# Finding the strain along [0001] under uniaxial stress that gives Lu2In3Co (P6_3/mmc) the desired density

The aim here is to find the strain along [0001] under uniaxial stress at which the density of Lu2In3Co (P6_3/mmc) reaches 10.05 g/cm³ within 0.01 g/cm³, using PBEsol calculations in VASP 6.6.1. Runs are available at -1.2, 0, +1.2 and +2.4 % and at no other settings, which means the setting in question can only be one of these.

The initial run is made at 0 % and gives 10.11 g/cm³. It is known that stretching a crystal usually lowers its density. With the current value too high, this pointed the search toward +1.2 %, and the run there gave 10.05 g/cm³. The result is within the tolerance of the target, which concludes the search.